## How the biaxial strain in the (111) plane sets the band gap of WO3 (ReO3 type)

Using FLEUR MaX-R8.1 with PBEsol, we search for the biaxial strain in the (111) plane at which the band gap of WO3 (ReO3 type) equals 0.577 eV to within 0.005 eV. The crystal structures used here had been relaxed beforehand with HSE06. The settings open to us are limited to 0, +1.2, +2.4 and +3.6 %, so only these can be considered.

The first run, at 0 %, gives 0.602 eV. Too high at the first, end-of-range setting. That leaves settings on one side only. The next, +1.2 %, gives 0.578 eV. This value is close enough to the target, so the search is finished.